We look for a crystal among 8 crystals that contain silver with a band gap of 2.93 eV, to within 0.10 eV. Each run covers one candidate, with evGW@r2SCAN in VASP. Structures come from an earlier relaxation with PBEsol.

Each candidate's mean atomic mass is known beforehand:

| candidate | structure | mean atomic mass (u) |
|---|---|---|
| GaAgO2 | R-3m | 52 |
| Al2Ag2S3O | C2 | 48 |
| Al2Ag2SO3 | C2 | 44 |
| AlAgO2 | I-42d | 42 |
| AlAgS2 | I-42d | 50 |
| AgBiTe2 | R3m | 143 |
| AgBiS2 | R3m | 95 |
| InCd2AgSe4 | I-42m | 95 |

Among crystals that contain silver, a higher mean atomic mass has mostly gone with a smaller band gap in earlier results, and the choice follows this.

1. Run 1, GaAgO2: 2.36 eV.
2. The result is below the target, so the next candidate has a lower mean atomic mass. Al2Ag2SO3, at 44 u, gives 2.59 eV.
3. The value falls short, so we choose a lower mean atomic mass. AlAgO2, with 42 u, gives 2.99 eV.

The target of 2.93 eV is met, and the search ends with this crystal.